Using PBEsol in the unnamed plane-wave code, we looked for the share of Th replaced by Gd at which the lattice parameter c of ThFe3 (R-3m) equals 24.41 Å to within 0.04 Å. Because runs can only be done at 0, 33.3, 66.7 and 100 %, the question has to be settled at one of these settings.

The first run, at 100 %, gives 23.86 Å.

Since the extreme setting we began with gave a value that was too low, the search could only proceed in one direction. Running 33.3 % next gave 24.39 Å. The result is within the tolerance, which completes the search after two runs.